### Searching crystals that contain cadmium for a target band gap

Among 14 crystals that contain cadmium, you look for a band gap of 3.96 eV, with a tolerance of 0.20 eV. The calculations run one by one in GPAW 26.7.0 with HSE06@PBE. A separate PBE relaxation fixed the crystal structures before this step. The table below lists the mean atomic mass of every candidate, which is already known.

```
candidate      structure  mean atomic mass (u)
CdHSCl            P6_3mc                  45.2
ZnCdPb3Se5            Cm                 119.4
MgCd2PbO4           Amm2                  65.0
Zn3CdSe4            Pmm2                  78.1
K2CdPbSbP             Pm                  91.8
Cd4TeS3            P-43m                  84.2
Cd10TeSe8S          C222                  95.8
Cs2CdPbBr2Cl4     P4/mmm                  88.7
Cd2SeSO8              Pm                  38.7
ZrTa2CdO8             Cm                  57.8
Cs2CdPbCl6        P4/mmm                  79.8
Zn3CdF8            Pm-3m                  38.4
MgCd3Se4           P-43m                  84.7
Cd6Te5Se            P31m                 116.0
```

Earlier results for crystals that contain cadmium show that a higher mean atomic mass mostly goes with a smaller band gap. We use this to choose the next candidate.

First you compute CdHSCl and get 3.53 eV.

Too low, so you choose Zn3CdF8, whose mean atomic mass is lower at 38.4 u. The calculation gives 5.09 eV.

A straight line through the last two results puts the target at a mean atomic mass of about 43.3 u. Of the candidates left, Cd2SeSO8 comes nearest with 38.7 u, and it gives 4.03 eV.

That matches the target of 3.96 eV, and the search ends after three runs.